## Finding the biaxial strain in the (111) plane at which AlAs (zinc blende) reaches a target volume per atom

Calculations with PET-MAD-S 1.6 in UPET were used to determine the biaxial strain in the (111) plane at which AlAs (zinc blende) attains a volume per atom of 23.295 Å³, within 0.050 Å³. Within this study, runs can be made at -1, 0, +1 and +2 % and at no other setting.

A first calculation at 0 % results in 22.923 Å³. At this stage the result was too low. It is known that stretching a crystal usually gives it more volume, so +1 % was chosen next, giving 23.282 Å³. This lies within the tolerance, and the search for 23.295 Å³ ended after two runs.